The question is which of 8 crystals that contain zinc has a band gap of 2.786 eV, within 0.100 eV. The band gap was calculated for one candidate at a time, with DD-r2SCANH in VASP 6.6.1. Structural relaxation was carried out separately, with PBEsol, prior to these calculations.

Each candidate's mean atomic mass, which was available beforehand, is given below.

```
candidate           mean atomic mass (u)
ZnCdSe2 (R3m)                       83.9
MgZnGeO4 (Imma)                     32.3
ZnCd3Se4 (P-43m)                    89.8
Zn2GeO4 (spinel)                    38.2
ZnCd3S4 (P-43m)                     66.4
ZnCd3Te4 (P-43m)                   114.1
ZnSe (zinc blende)                  72.2
MgZnS2 (P-4m2)                      38.5
```

For crystals that contain zinc, previous results indicate that the mean atomic mass and the band gap tend to move in opposite directions: where the mean atomic mass is higher, the band gap is mostly smaller. This informs the order of candidates. For the first candidate, MgZnS2, the band gap comes out as 4.560 eV. Since the result is above the target, I chose a crystal with a higher mean atomic mass, namely ZnSe (72.2 u), which gave 2.769 eV. This crystal is accordingly the one that was being looked for, and no further candidates need to be examined.